Finding the right pressure for the lattice parameter a of ZrHfCl6 (P312)

Our aim was to tune the pressure until the lattice parameter a of ZrHfCl6 (P312) came within 0.0100 Å of 5.8667 Å. All runs were done in VASP with PBE+D3(BJ). Only the settings 0, 1.5, 3, 4.5 and 6 GPa were possible for the runs.

The run at 0 GPa comes out at 6.0385 Å.
Since pressure usually shortens the lattice parameters and our value was too high, it made sense to try 3 GPa next. That run gave 5.9154 Å.
From a straight line through the last two runs we expect the target at about 4.2 GPa. The nearest setting is 4.5 GPa, giving 5.8689 Å.
That lies within the tolerance of the target, so no more runs are needed.